### Identifying a crystal with a prescribed formation energy among crystals that contain iron

Which of 9 crystals that contain iron has a formation energy of -0.06 eV/atom, within a tolerance of 0.01 eV/atom? To answer this, the formation energy of individual candidates is calculated in turn with PW91 in GPAW 26.7.0.

Values of the volume per atom, obtained in earlier calculations, are available for all candidates and are given below.

| candidate | structure | volume per atom (Å³) |
|---|---|---|
| FePd3 | Cu3Au type | 14.73 |
| FeCo3 | Cu3Au type | 11.19 |
| FeCo | CsCl type | 11.56 |
| Lu2Ga8Fe | P4/mmm | 17.64 |
| FeNiAuPt | Pmmm | 14.42 |
| MnFeNi2 | P-6m2 | 11.02 |
| FeNiPdPt | Pmmm | 13.70 |
| FeNi3 | Cu3Au type | 11.12 |
| FeNi | WC type | 11.33 |

Earlier results for crystals that contain iron show that those with a larger volume per atom mostly have a lower formation energy. This tendency guides the choice of candidates here.

Starting with MnFeNi2, the calculated formation energy is 0.05 eV/atom.

To lower the result, a candidate with a larger volume per atom is selected, namely FeCo (11.56 Å³). It yields -0.06 eV/atom.

The deviation from the target lies within the tolerance. This crystal is accordingly the one sought, found after two runs.